We sought the pressure at which the density of AgCl (rock salt) reaches 6.26 g/cm³, within 0.02 g/cm³, using PBEsol calculations in ABINIT. Only the settings 0, 1, 2 and 4 GPa can be computed.

At 0 GPa, the first calculation gave 5.89 g/cm³. So far the result is too low. It is known that pressure raises the density. The search therefore moves to 1 GPa. There the value is 5.99 g/cm³.

The last two runs define a straight line that meets the target at roughly 3.7 GPa. The nearest setting we could use was 4 GPa, and it gave 6.25 g/cm³. This lies within the tolerance of the target value. No further runs are needed.